**Finding the pressure that gives NiCu2Ag3Sn2 (R3m) a chosen lattice parameter c**

Here we search for the pressure that brings the lattice parameter c of NiCu2Ag3Sn2 (R3m) to 21.564 Å, to within 0.040 Å. Each trial is a calculation with r2SCAN in VASP 6.6.1. Only 0, 4, 8, 12 and 16 GPa are available as settings for the runs, and any answer must be chosen from among them.

The first run is made at 4 GPa and gives a value of 22.103 Å. Since the result so far is too high and since pressure usually shortens the lattice parameters, the sensible next step is 12 GPa. Running it gives 21.641 Å. We moved the right way, but the target has not been reached yet. The next run, further on at 16 GPa, gives 21.461 Å. The target 21.564 Å lies between the results for 12 GPa and 16 GPa, which are neighbouring settings, yet neither result falls within the tolerance. The closer of the two is 12 GPa, with 21.641 Å. A straight line between the two results would reach the target at about 13.7 GPa.